The task is to pick out, from 11 crystals that contain arsenic, one that has a longitudinal speed of sound of 5.6 km/s within 0.1 km/s. We calculate the longitudinal speed of sound for a single candidate at a time with PET-OMAD-S, run in UPET.

Earlier calculations have already provided the mean nearest-neighbour distance for every candidate, as shown in the table below.

| candidate | structure | mean nearest-neighbour distance (Å) |
|---|---|---|
| Al2GaSbAs2 | Cm | 2.4897 |
| Al5Ga3As4P4 | Cm | 2.3651 |
| Al2InAs2P | P3m1 | 2.4368 |
| Al4SbAs2P | R3m | 2.4516 |
| AlGaSbAs | P3m1 | 2.5082 |
| Ga6As | R-3m | 2.4239 |
| Ca2AsP5 | Cm | 2.3924 |
| Al2B4Sb2As3P | Cm | 2.1629 |
| SiAs2 | Pa-3 | 2.4563 |
| Al5Sb4As | R3m | 2.6001 |
| AlIn3Sb3As | Amm2 | 2.6865 |

We can let earlier results guide the search. Among crystals that contain arsenic, those with a larger mean nearest-neighbour distance have mostly shown a lower longitudinal speed of sound.

To get started, we calculate AlIn3Sb3As and obtain 3.7 km/s. That falls short of the target, so we move to a smaller mean nearest-neighbour distance and calculate Al5Ga3As4P4 (2.3651 Å). The result is 5.5 km/s. This crystal therefore meets the target of 5.6 km/s within the tolerance, and the search stops after two runs.